The task is to find the pressure for which the volume per atom of NbVSiN (R3m) equals 12.356 Å³, allowing 0.020 Å³. Runs are done with r2SCAN in VASP 6.6.1. The available settings are 0, 1.5, 3, 4.5 and 6 GPa. No runs are possible between or beyond them.

Starting at 4.5 GPa gives 12.258 Å³.

As the value is too low and pressure lowers the volume per atom, the search moves to 1.5 GPa. This gives 12.446 Å³.

The last two runs, joined by a straight line, meet the target at roughly 2.9 GPa. Using 3 GPa, the nearest available, gives 12.351 Å³.

That meets the target of 12.356 Å³ within tolerance. No further runs needed.